## Finding a crystal with a given transverse speed of sound among crystals that contain nitrogen

The task: find one of 10 crystals that contain nitrogen whose transverse speed of sound is 3.19 km/s, within 0.08 km/s. We calculate candidates one by one with PET-OMAD-S in UPET 0.3.1.

We already know the mean atomic mass for each candidate:

| candidate | mean atomic mass (u) |
|---|---|
| Ta5MoN6 (Pmm2) | 90.4 |
| TiTa2N (P4/nmm) | 105.9 |
| Al3InN4 (Pm) | 31.5 |
| Zr2TiN3 (Immm) | 45.4 |
| Al3Ga2BN6 (P3m1) | 26.3 |
| Si5CN8 (F-43m) | 18.9 |
| Ti2NbCN2 (Imm2) | 38.1 |
| GeSn5N8 (F-43m) | 55.6 |
| Hf4Ta2CN5 (P-3m1) | 96.5 |
| ScAl6GaN8 (P1) | 24.3 |

Earlier data on crystals that contain nitrogen show a trend. Those with a higher mean atomic mass mostly have a lower transverse speed of sound. We let this trend guide the search.

1. Candidate one is Al3Ga2BN6. The calculation gives 4.12 km/s.
2. Too high. GeSn5N8 has a higher mean atomic mass, 55.6 u. Its result is 3.83 km/s.
3. We need a lower value, so we move to a higher mean atomic mass. Ta5MoN6 has 90.4 u and gives 3.71 km/s.
4. The result lies above the target. The next candidate needs a higher mean atomic mass. We take TiTa2N (105.9 u) and get 2.32 km/s.
5. We draw a straight line through the last two points. It predicts the target near a mean atomic mass of 96.2 u. The closest remaining candidate is Hf4Ta2CN5 (96.5 u). Its result is 3.20 km/s.

That matches the target of 3.19 km/s, and we stop here after five runs.